Screening crystals that contain nitrogen by bulk modulus

A bulk modulus of 170.17 GPa, within 10.00 GPa, is sought among 9 crystals that contain nitrogen. The bulk modulus of each candidate is obtained separately from a PBEsol calculation in VASP. Earlier calculations have already provided the volume per atom of every candidate, summarised in the table that follows.

```json
[
  {"candidate": "AlIn2As2N", "structure": "Imm2", "volume per atom (Å³)": 21.047},
  {"candidate": "TiV2N3", "structure": "I4/mmm", "volume per atom (Å³)": 8.761},
  {"candidate": "ScZrN2", "structure": "P4/mmm", "volume per atom (Å³)": 11.474},
  {"candidate": "Ta2VCN2", "structure": "P3m1", "volume per atom (Å³)": 10.166},
  {"candidate": "GeSn2N4", "structure": "P2_1/m", "volume per atom (Å³)": 15.148},
  {"candidate": "Al6AsN5", "structure": "P31m", "volume per atom (Å³)": 11.943},
  {"candidate": "B6PN5", "structure": "Cm", "volume per atom (Å³)": 6.774},
  {"candidate": "Sr2HN", "structure": "R-3m", "volume per atom (Å³)": 19.265},
  {"candidate": "LuMgNO", "structure": "P4/mmm", "volume per atom (Å³)": 11.779}
]
```

For crystals that contain nitrogen, earlier calculations indicate that where the volume per atom is larger, the bulk modulus is mostly lower. This trend steers the search.

1. The crystal GeSn2N4 comes first, and its bulk modulus turns out to be 135.03 GPa.
2. Since the result lies below the target, the next candidate should have a smaller volume per atom. The crystal Al6AsN5, with 11.943 Å³, gives 166.95 GPa.

With this the result falls inside the tolerance, which identifies the crystal that was looked for.